The question addressed is which strain along [010] under uniaxial stress gives Al4Ga4As5P3 (Pm) a volume per atom of 22.403 Å³ to within 0.020 Å³. The answer comes from a series of GFN1-xTB calculations in tblite. Runs are possible only at the following settings: -1.6, -0.8, 0, +0.8 and +1.6 %.

A first calculation at 0 % yields 22.322 Å³.

It is known that stretching a crystal usually gives it more volume. With the value so far too low, the workflow continues on the side this indicates and calculates +1.6 %, which yields 22.484 Å³.

Following a straight line through the previous two runs, the target should lie near +0.80 %. The nearest setting that can be used is +0.8 %, and it yields 22.404 Å³.

This result lies within the tolerance around the target of 22.403 Å³, so the search stops here after three runs.